The aim is to find the share of Sc replaced by Al at which the band gap of ScN (rock salt) reaches 1.938 eV, within 0.200 eV. Calculations with PBEsol in VASP 6.6.1 are used. Only the settings 0, 25, 50, 75 and 100 % are accessible to the calculations.

Starting at 50 %, the result is 0.576 eV. This is too low, and one run does not show which way to go. A second run at 100 % gives 4.545 eV.

A straight line through the two latest results meets the target near 67 %, so 75 % is run next. It gives 1.938 eV. The result meets the target of 1.938 eV within tolerance, so the search stops here, after three runs.